## Strain normal to the plane of Si3Ge4Sn (P3m1) as a function of biaxial strain in the (11-20) plane

At which biaxial strain in the (11-20) plane does the strain normal to the plane of Si3Ge4Sn (P3m1) reach 0.632 %, within 0.060 %? Calculations with PBEsol in VASP answer this. The available settings are limited to -1, -0.5, +0.5 and +1 %.

A first calculation at +0.5 % yields −0.272 %. It is known that a crystal that is stretched in a plane usually gets thinner across it. The value so far being too low, −1 % was chosen next and gave 0.593 %. This lies within the tolerance of the target, so the search ends.